### Selection by band gap among crystals of space group Pm

The band gap of 10 crystals of space group Pm is calculated one candidate at a time, with PBE in PySCF, until one comes within 0.060 eV of 0.459 eV. The structures used here had been relaxed previously with a separate method, r2SCAN. The table below lists each candidate together with its mean atomic mass, which is already known.

| candidate | mean atomic mass (u) |
|---|---|
| Ge5Sn3 | 90 |
| Si3Ge5 | 56 |
| NbW2Mo | 139 |
| Si7SnC8 | 26 |
| Cd2Hg6Te6SeS | 144 |
| PdPt3Si3Ge | 106 |
| Zn7HgTe7Se | 102 |
| HfSi7C8 | 29 |
| Ge5Pb3 | 123 |
| SiGe2 | 58 |

Among crystals of space group Pm, earlier calculations indicate that those with a higher mean atomic mass generally have a smaller band gap, and the selection was made on this basis.

1. The first candidate is PdPt3Si3Ge, with a calculated band gap of 0.000 eV.
2. This result is too low, so a crystal with a lower mean atomic mass is taken next: Ge5Sn3, with 90 u. It gives 0.000 eV.
3. The value falls short of the target. The next candidate therefore has a lower mean atomic mass: SiGe2, at 58 u, which gives 0.454 eV.

Its value lies within the tolerance, and it is thus the crystal sought.